## Selecting from point defects in crystals that contain silicon by substitution energy

The question is which of 11 point defects in crystals that contain silicon has a substitution energy of 6.1 eV, within 0.2 eV. The substitution energy is calculated for one candidate at a time with HSE06 in the unnamed code. Values of the distance to the site's neighbours from earlier calculations are available for all candidates and are collected below.

| candidate | crystal structure | defect | mean distance to neighbours (Å) |
|---|---|---|---|
| Mg2Si | antifluorite | Sn-doped, cell of 48 atoms | 2.85 |
| TaSi4C5 | P3m1 | Bi-doped, cell of 40 atoms | 2.40 |
| CoSi2 | fluorite | Re-doped, cell of 24 atoms | 2.29 |
| Sc5Si3 | P6_3/mcm | Zr-doped, cell of 48 atoms | 2.84 |
| WMoSi2Ge2 | Amm2 | Zr-doped, cell of 36 atoms | 2.71 |
| WSi2 | I4/mmm | Ga-doped, cell of 27 atoms | 2.67 |
| SiC | zinc blende | Cd-doped, cell of 54 atoms | 2.15 |
| Zr3SiGe2N8 | Imm2 | In-doped, cell of 28 atoms | 2.24 |
| Ta5Si3 | I4/mcm | In-doped, cell of 32 atoms | 2.85 |
| NiSi2 | fluorite | As-doped, cell of 24 atoms | 2.53 |
| Ni3Si | Cu3Au type | Sb-doped, cell of 32 atoms | 2.54 |

In earlier results for point defects in crystals that contain silicon, the distances to the site's neighbours and substitution energies mostly move in opposite directions: a larger distance to the site's neighbours goes with a lower substitution energy. The search draws on this.

The first candidate is Sb-doped Ni3Si, with a calculated substitution energy of 1.1 eV.

Because the result lies below the target, the choice falls on a crystal with a smaller distance to the site's neighbours, namely Cd-doped SiC (2.15 Å). The calculated value is 6.6 eV.

Joining the last two results by a straight line places the target near a distance to the site's neighbours of 2.19 Å. Among the candidates left, In-doped Zr3SiGe2N8 (2.24 Å) is the closest, and its calculation yields 6.0 eV.

This lies within the tolerance, and the crystal is accordingly the one being looked for.